Calculations with PBEsol in the unnamed plane-wave code determine the strain along [010] under uniaxial stress at which the mean nearest-neighbour distance of ZrHfN (Cmmm) comes to 2.2129 Å, within 0.0008 Å. Runs are available only at -2, -1, 0, +1 and +2 %.

At +2 %, the first result is 2.2286 Å.

So far the value was too high. The next setting, +1 %, lies on the side indicated by the fact that stretching a crystal usually moves its atoms apart. Its result was 2.2281 Å.

The direction was correct, the step too short. A run at 0 % gives 2.2276 Å.

The last step went the right way but not far enough, so the next run is at -1 %. It gives 2.2220 Å.

A straight line through the last two runs reaches the target at about -2.6 %. The nearest available setting, -2 %, gives 2.2125 Å.

This lies within the tolerance of the target, so the search ends.